Among 9 crystals with the rock-salt structure, we search for one with a lattice parameter a of 4.26 Å, within 0.10 Å. Candidates are calculated one at a time with RPBE+D4 in VASP.

The mean atomic mass of each candidate is already known:

| candidate | mean atomic mass (u) |
|---|---|
| KBr | 59.5 |
| EuS | 92.0 |
| CdO | 64.2 |
| CsI | 129.9 |
| AlN | 20.5 |
| BiTe | 168.3 |
| TaN | 97.5 |
| YSb | 105.3 |
| SrO | 51.8 |

In crystals with the rock-salt structure, earlier results link a higher mean atomic mass mostly to a larger lattice parameter a. This trend guides which candidate comes next. The lattice parameter a of KBr, the first candidate, comes out as 6.76 Å. This is too high, so a crystal with a lower mean atomic mass is next: AlN, at 20.5 u. It gives 4.01 Å. Too low, so we move to a higher mean atomic mass: SrO, with 51.8 u, gives 5.20 Å. The search closes without a hit. Its rule and the data so far call for a mean atomic mass in the range 20.5 u to 51.8 u to reach 4.26 Å. No untried candidate lies in that range. The best result, from three runs, was 4.01 Å for AlN.